### Finding the biaxial strain in its plane that gives Zr4Se7S (single layer) a target band gap

This page tracks a search for the biaxial strain in its plane that brings the band gap of Zr4Se7S (single layer) to 0.66 eV within 0.03 eV, with each run done in GPAW at the WC level. Structure relaxation was done separately with PBE before the calculations shown here. Only the settings -1.5, 0, +1.5 and +3 % are available for runs, so the search is limited to these.

The first run, at 0 %, gives 0.48 eV. That is below the target. To see which way the value moves, we also ran at +1.5 % and obtained 0.65 eV. That is close enough to the target of 0.66 eV, and no further runs are needed.